Among 15 elemental crystals, the task is to identify a crystal whose Young's modulus equals 104.0 GPa within 4.0 GPa. Each candidate in turn is calculated with LDA in SIESTA 5.4.2.

The volume per atom of each candidate, known from earlier calculations, is listed in the table below.

| candidate | volume per atom (Å³) |
|---|---|
| In (fcc) | 24.60 |
| As (Pm-3m) | 19.86 |
| Te (C2/m) | 31.41 |
| Mg (fcc) | 21.65 |
| Sn (P6_3/mmc) | 34.29 |
| As (R-3m) | 21.34 |
| Mg (R-3m) | 21.56 |
| Tc (fcc) | 13.93 |
| Si (Pm-3m) | 15.71 |
| As (Cmce) | 21.78 |
| Mg (hcp) | 21.56 |
| Sn (I4/mmm) | 26.21 |
| Si (Cmcm) | 21.45 |
| Al (hcp) | 15.84 |
| In (hcp) | 24.74 |

The choice was guided by a trend seen in earlier results for elemental crystals, namely that a larger volume per atom mostly comes with a lower Young's modulus. The search begins with Te, for which the calculation gives 30.2 GPa. With the result too low, Sn (I4/mmm) is chosen next for its smaller volume per atom of 26.21 Å³. It gives 36.7 GPa. As this is below the target, the next candidate is As (Cmce), whose volume per atom of 21.78 Å³ is smaller. Its calculation yields 51.4 GPa. This is too low, so a crystal with a smaller volume per atom is tried next: As (Pm-3m), whose volume per atom is 19.86 Å³. It gives 107.3 GPa. Since this lies within the tolerance, the crystal in question is the one sought, and the search stops after four runs.